Matching a set density of states near the Fermi level within a group of crystals that contain niobium

Which of 12 crystals that contain niobium has a density of states near the Fermi level of 0.17 states/eV per atom, within 0.02 states/eV per atom? We calculate the density of states near the Fermi level for one candidate at a time. Each run uses LDA in SIESTA 5.4.2.

For each candidate, the volume per atom is already known from previous calculations. The table collects them.

| candidate | structure | volume per atom (Å³) |
|---|---|---|
| Ta3Nb5 | Pmmm | 17.202 |
| Hf2NbW2N5 | Cm | 10.512 |
| NbReSe3S | P3m1 | 19.364 |
| TaNbRu2 | P4/mmm | 15.321 |
| Sr2HfNbO6 | P4/mmm | 13.104 |
| NbVC | P2/m | 12.009 |
| NbO2 | rutile | 11.479 |
| ZrNbO4 | P4/mmm | 10.304 |
| Nb2Cr2CN | P4mm | 10.938 |
| ScNbC2 | R-3m | 11.299 |
| NbAsI | P3m1 | 22.962 |
| NbW | Fd-3m | 16.144 |

The choice is guided by earlier results for crystals that contain niobium. In those, the volume per atom and the density of states near the Fermi level mostly increase together. A larger volume per atom therefore points to a higher density of states near the Fermi level. The first calculation is for NbAsI. It gives 0.83 states/eV per atom. Too high. We move to a smaller volume per atom and choose NbW (16.144 Å³). The result is 0.58 states/eV per atom. We are above the target. Next is ScNbC2, with a smaller volume per atom of 11.299 Å³. Its result is 0.16 states/eV per atom. The result is close enough to the target. This crystal is the answer.